From 9 crystals of two elements, a crystal is to be identified whose density is 7.442 g/cm³, within 0.100 g/cm³. The density is obtained one candidate at a time from vdW-DF calculations in VASP 6.6.1.

Already known for all candidates is the mean atomic mass, listed in the table below.

| candidate | structure | mean atomic mass (u) |
|---|---|---|
| PbTe | rock salt | 167 |
| NaI | rock salt | 75 |
| GaF | zinc blende | 44 |
| HfS2 | CdI2 type | 81 |
| Li2Se | antifluorite | 31 |
| Mg3Sb2 | P-3m1 | 63 |
| SiC | zinc blende | 20 |
| GaP | wurtzite | 50 |
| BeTe | zinc blende | 68 |

Since earlier results for crystals of two elements show that a higher mean atomic mass mostly accompanies a higher density, this relation serves as a guide in choosing among the candidates.

The first crystal calculated is NaI, with a result of 3.466 g/cm³. To raise the result, the search moves to a higher mean atomic mass: PbTe, with 167 u, gives 7.407 g/cm³. This crystal is therefore the one sought, and the search ends.